Using SevenNet with SevenNet-l3i5, we search for the biaxial strain in the (0001) plane giving SiGe2 (P3m1) a density of 4.101 g/cm³, within 0.010 g/cm³. Only the settings 0, +1.5, +3 and +4.5 % are available for runs.

A first run at +4.5 % returns 4.029 g/cm³. Next comes +1.5 %, chosen because stretching a crystal usually lowers its density and the value so far is too low. This run gives 4.187 g/cm³. Drawing a straight line through the last two points puts the target near +3.1 %. We run the closest available setting, +3 %, and get 4.108 g/cm³. The target of 4.101 g/cm³ is thus met within the tolerance after three runs.